The aim is to find the biaxial strain in the (0001) plane at which HfCrSb2 (P-3m1) has a volume per atom of 22.69 Å³, within 0.03 Å³. The volume per atom is calculated with PET-OMat-S in UPET 0.3.1. The available settings are restricted to -1, 0, +1 and +2 %.

Run 1 is made at 0 %. Result: 22.79 Å³.

So far the result is too high. It is known that stretching a crystal usually gives it more volume. The next setting is therefore -1 %, and it yields 22.63 Å³. Final state of the search: no setting within the tolerance. The results for the neighbouring settings -1 % and 0 % enclose 22.69 Å³. Of the two, -1 % comes closest, at 22.63 Å³. The straight-line estimate for reaching the target is about -0.6 %.